The target is a density of 4.15 g/cm³, within 0.20 g/cm³. There are 9 crystals of space group P2_1/c to choose from. Candidates are calculated one by one, using PET-OMAD-S+D3(BJ) in UPET.

Each candidate comes with a known mean atomic mass. The values are listed here.

| candidate | mean atomic mass (u) |
|---|---|
| H2C4SN | 12.0 |
| NaBH4O4 | 10.2 |
| ZnGeN2 | 41.5 |
| ZrO2 | 41.1 |
| H3CF | 6.8 |
| HC2 | 8.3 |
| YScAl2O6 | 28.4 |
| CuP2 | 41.8 |
| La2MgTiO6 | 44.6 |

For crystals of space group P2_1/c, earlier results link two properties. When the mean atomic mass is higher, the density is mostly higher. The search follows this trend.

1. The first calculation is for CuP2. It gives a density of 4.63 g/cm³.
2. The value is too high. The next crystal, ZrO2, has a lower mean atomic mass: 41.1 u. It gives 6.04 g/cm³.
3. This step went the wrong way. ZrO2 was chosen for its mean atomic mass, but the result moved away. The mean atomic mass alone does not decide. The search continues. The next candidate, YScAl2O6, has a lower mean atomic mass, namely 28.4 u, since the last result was too high. Its value is 4.26 g/cm³.

The search ends here. This crystal is the one sought.